Calculations with PBE+D3(BJ) in VASP are made, one candidate after another, to find which of 11 crystals of space group Pm reaches a formation energy of −0.5622 eV/atom within 0.0200 eV/atom.

The volume per atom of each candidate, known from earlier calculations, is listed in the table below.

\begin{tabular}{lr}
\hline
candidate & volume per atom (Å³) \\
\hline
TiPtSe2S2 & 19.416 \\
W4Te5Se3 & 22.985 \\
GaGeSnSb3Se8 & 24.126 \\
GaInTe2 & 32.380 \\
GaInS2 & 23.655 \\
VGaSe2S2 & 19.457 \\
W3MoS8 & 17.689 \\
V2Re2SeS7 & 16.689 \\
ReMo3Se3S5 & 18.082 \\
GaInSe2 & 26.745 \\
InSb3Te4Se2 & 29.183 \\
\hline
\end{tabular}

Among crystals of space group Pm, a larger volume per atom has generally gone together with a higher formation energy in earlier results, and the search makes use of this.

The first calculation concerns W3MoS8, and the result is −0.7776 eV/atom. This is too low, so a crystal with a larger volume per atom is taken next: W4Te5Se3, whose volume per atom is 22.985 Å³. It gives −0.1901 eV/atom. The last two results, joined by a straight line, suggest a volume per atom of about 19.631 Å³. Among the candidates not yet calculated, VGaSe2S2 (19.457 Å³) is closest. It gives −0.5498 eV/atom. This crystal therefore meets the requirement, and the search ends.